Which crystal, of 14 crystals that contain tantalum, reaches an elastic constant C11 of 91 GPa, within 9 GPa? Candidates are calculated singly with PET-OMAD-S in UPET 0.3.1.

Earlier calculations give the formation energy of each candidate:

<table>
<tr><th>candidate</th><th>structure</th><th>formation energy (eV/atom)</th></tr>
<tr><td>TaPt6SiGe</td><td>P-6</td><td>−0.483</td></tr>
<tr><td>Hf2TaC3</td><td>P-3m1</td><td>−0.953</td></tr>
<tr><td>TaAu</td><td>P4/mmm</td><td>−0.099</td></tr>
<tr><td>TaSiGe2</td><td>P-4m2</td><td>0.656</td></tr>
<tr><td>TaWC</td><td>P3m1</td><td>−0.374</td></tr>
<tr><td>Hf4Ta5NbSi6</td><td>P3</td><td>−0.687</td></tr>
<tr><td>Hf5TaCN5</td><td>P3m1</td><td>−1.673</td></tr>
<tr><td>TaMo2</td><td>I4/mmm</td><td>−0.148</td></tr>
<tr><td>TaNb3Si2C6</td><td>P3m1</td><td>0.045</td></tr>
<tr><td>Zr2HfTaN4</td><td>P3m1</td><td>−1.776</td></tr>
<tr><td>TaC</td><td>P6_3/mmc</td><td>−0.468</td></tr>
<tr><td>TaAs</td><td>I4_1md</td><td>−0.599</td></tr>
<tr><td>TaNbCN</td><td>R-3m</td><td>−0.973</td></tr>
<tr><td>TaNb2P3</td><td>P-3m1</td><td>−0.625</td></tr>
</table>

Earlier results for crystals that contain tantalum show that those with a higher formation energy mostly have a lower elastic constant C11. This guides the choice of candidate.

The search starts with TaNbCN, which gives 476 GPa. Above the target. TaSiGe2 has a higher formation energy, 0.656 eV/atom, and gives 85 GPa. A match. Search finished after two runs.